Among 13 crystals of space group P1, one is sought whose minimum direct gap equals 0.72 eV, to within 0.10 eV. Candidates are calculated one after another with r2SCAN, using VASP.

The candidates and their known values of the mean atomic mass are presented in the following table.

| candidate | mean atomic mass (u) |
|---|---|
| TiGe2S2O4 | 36 |
| Ta2SbAsO8 | 57 |
| Al3In5N8 | 48 |
| Ba3SrMo4O16 | 47 |
| Mg3Si2Ge2SnN8 | 32 |
| ZrHf2SnO8 | 58 |
| Mg3Ti2ZnSi2O12 | 24 |
| Zn4Si3GeN8 | 33 |
| TaNbO5 | 51 |
| Al2GaInSbAs3 | 73 |
| Zn2Sn2SbAsP2 | 78 |
| TaNbS5 | 62 |
| Hf3Si6Ge3N16 | 41 |

Among crystals of space group P1, previous calculations indicate that a higher mean atomic mass generally accompanies a smaller minimum direct gap. The search is directed accordingly.

1. The first candidate is Zn4Si3GeN8, and its minimum direct gap comes out at 3.65 eV.
2. Since the value exceeds the target, the search turns to a crystal with a higher mean atomic mass, namely TaNbS5 (62 u). The result is 0.71 eV.

The value lies within the tolerance of the target, and the crystal sought has been identified after two runs.